Target: a density of 3.865 g/cm³ for GaBP2 (P3m1), within 0.010 g/cm³, set by biaxial strain in the (0001) plane. Runs use PBEsol in ABINIT 10.8.3. The accessible settings are limited to -1, 0, +1 and +2 %.

Starting at 0 % gives 3.798 g/cm³. Because stretching a crystal usually lowers its density, a value that is too low calls for a move to -1 %. That setting gives 3.865 g/cm³. This meets the target within the tolerance, and no further runs are needed.